## The strain normal to the plane of Ta2CrC3 (Immm) as a function of biaxial strain in the (001) plane

At which biaxial strain in the (001) plane does Ta2CrC3 (Immm) have a strain normal to the plane of -0.71 %, within 0.10 %? Calculations with PBEsol in VASP 6.6.1 provide the answer. Runs exist for -2, -1, +1 and +2 % and for no other settings, so the question has to be answered on this grid.

At +2 %, the starting point, the result is -1.41 %. As a crystal that is stretched in a plane usually gets thinner across it, and the present value is too low, the search moves towards +1 %. With this setting we obtain -0.72 %. Since this lies within the tolerance, no further runs are needed. In total the search took two runs.